Which of the 9 films that contain manganese has a maximum atomic spin moment within 0.050 μB of 3.461 μB? I calculated the candidates in turn with WC, using SIESTA 5.4.2. The crystal structures had been relaxed with PBE before these calculations.

From earlier calculations, the density of states near the Fermi level is already available for all candidates:

| candidate | crystal structure | film | DOS within 0.2 eV of the Fermi level (states/eV per atom) |
|---|---|---|---|
| MnNi2Sn(110) | Heusler | 8.6 Å | 0.64 |
| MnCoP(010) | Pnma | 6.9 Å | 0.67 |
| MnAlNiPd(110) | P4mm | 8.3 Å | 0.45 |
| Mn2BiSb(11-20) | P-6m2 | 6.3 Å | 0.51 |
| MnNiTe2(10-10) | P-3m1 | 14.1 Å | 0.54 |
| MnFe2CoNi2(001) | P2/m | 12.2 Å | 0.66 |
| VMnO4(100) | Pmn2_1 | 7.2 Å | 0.19 |
| Mn2Fe3B5(010) | – | 7 Å, Mn at the surface | 0.71 |
| MnGeSn(100) | P4/nmm | 8.6 Å | 0.68 |

Among films that contain manganese, a higher density of states near the Fermi level has generally gone together with a smaller maximum atomic spin moment in earlier results. The selection here is guided accordingly.

The calculation for MnAlNiPd(110), the first candidate, gives 4.216 μB. Since the result is above the target, I chose a crystal with a higher density of states near the Fermi level, namely MnCoP(010) (0.67 states/eV per atom), which gave 3.437 μB. That matches the target of 3.461 μB, so this crystal is the one looked for.